This section searches 11 films with (001) faces that contain oxygen for an electron affinity of 2.592 eV, with a tolerance of 0.100 eV. We compute the electron affinity of one candidate after another with HSE06@PBE in GPAW. All structures enter these calculations after a prior relaxation with PBE. The starting point is the band gap of each candidate, which earlier calculations supply as follows.

| candidate | crystal structure | film | band gap (eV) |
|---|---|---|---|
| Ga2Ge2O7(001) | C2/c | 9.3 Å | 4.50 |
| ZrGeO4(001) | – | 11 Å, O at the surface | 5.55 |
| ZnSn2O5(001) | Cmcm | 10.4 Å | 2.21 |
| TaNO(001) | P2_1/c | 10.3 Å | 3.13 |
| AlBiO3(001) | C2/m | 13.5 Å | 2.81 |
| SnO2(001) | Pbcn | 10.6 Å | 1.86 |
| SiGeO4(001) | P2_1/c | 9.4 Å | 4.44 |
| Li2CO3(001) | C2/c | 5.8 Å | 6.66 |
| Si3GeO8(001) | Immm | 9.2 Å | 3.96 |
| Hf2S3O(001) | P2_1 | 13.1 Å | 2.50 |
| Hf3W2O10(001) | – | 8 Å, W at the surface | 1.49 |

The choice of the next candidate follows a trend seen in earlier results for films with (001) faces that contain oxygen: a larger band gap mostly comes with a smaller electron affinity. For SnO2(001), our first candidate, the calculation yields 6.800 eV. Since the result exceeds the target, the next candidate has a larger band gap. We take Li2CO3(001) (6.66 eV) and find 0.770 eV. A linear estimate from the last two results places the target near a band gap of 5.21 eV. We take ZrGeO4(001), the closest of those left at 5.55 eV, and obtain 3.269 eV. After three runs, the search ends without a match. The results so far, together with the rule that guides the search, place the wanted crystal at a band gap between 5.55 eV and 6.66 eV, but none of the untried candidates falls in that range. The closest result belongs to ZrGeO4(001), at 3.269 eV.